At which biaxial strain in the (0001) plane does Al2Ga2InSb5 (R3m) have a volume per atom of 30.97 Å³, to within 0.09 Å³? We address this with PET-MAD-S 1.6 calculations in UPET. Only the settings -2, -1, 0, +1 and +2 % were available for the runs.

The first run, at 0 %, gives 30.33 Å³. The value obtained so far is too low. Since stretching a crystal usually gives it more volume, the search moves to +2 %. This run gives 31.24 Å³. By a linear estimate, the target lies at roughly +1.4 %. The run is made at +1 %, the nearest available setting. It returns 30.78 Å³. The target of 30.97 Å³ is not reached within the tolerance by any available setting. It lies between the results of the neighbouring settings +1 % and +2 %. The nearer result is 30.78 Å³, obtained with +1 %. A linear estimate places the target at about +1.4 %.